Using PBEsol in VASP 6.6.1, we look for the biaxial strain in the (100) plane that brings the maximum zone-centre phonon frequency without LO shift of PbTiO3 (P4mm) to 652.6 cm⁻¹, within 3.0 cm⁻¹. We can run calculations at 0, +1.2, +2.4 and +3.6 % and at no other settings.

At +2.4 %, the first value obtained is 685.5 cm⁻¹.

This is above the target. With only one point, the direction is not yet clear, so we try +3.6 % next, which gives 703.6 cm⁻¹.

A straight line through the last two runs reaches the target at about +0.2 %. The nearest available setting is 0 %, which gives 652.5 cm⁻¹.

That is close enough to the target of 652.6 cm⁻¹, and the search stops after three runs.